Which of 13 crystals that contain zinc has an elastic constant C11 of 297 GPa, within 9 GPa? To answer this, candidates are calculated one after another with r2SCAN in the unnamed plane-wave code.

Values of formation energy from earlier calculations are collected for all candidates in the following table.

```
candidate           formation energy (eV/atom)
ScZnAlO4 (R3m)                           -3.01
MgZn5Te5S (P3m1)                         -0.66
Zn2AgAu (Heusler)                        -0.15
Ac2ZnSn (Heusler)                        -0.49
YZn2 (cubic Laves)                       -0.39
HgZnTe2 (P6_3mc)                         -0.36
ZnTe (zinc blende)                       -0.56
Zn3TeS2 (P3m1)                           -0.78
ZnSnO3 (R-3)                             -1.72
NaZnGe (P4/nmm)                          -0.13
ZnCd5SeS5 (P31m)                         -0.83
ZnCd5Se3S3 (P3m1)                        -0.80
La2MnZnO6 (R-3)                          -2.90
```

The next candidate was chosen using a trend from earlier results for crystals that contain zinc: a higher formation energy mostly goes with a lower elastic constant C11. For the first candidate, Zn3TeS2, the result is 113 GPa. This is too low, so a crystal with a lower formation energy is next: La2MnZnO6, whose formation energy is -2.90 eV/atom. It gives 271 GPa. The result is below the target, so we choose a crystal with a lower formation energy, namely ScZnAlO4 (-3.01 eV/atom). It gives 297 GPa. This is within the tolerance, and the search ended after three runs with this crystal.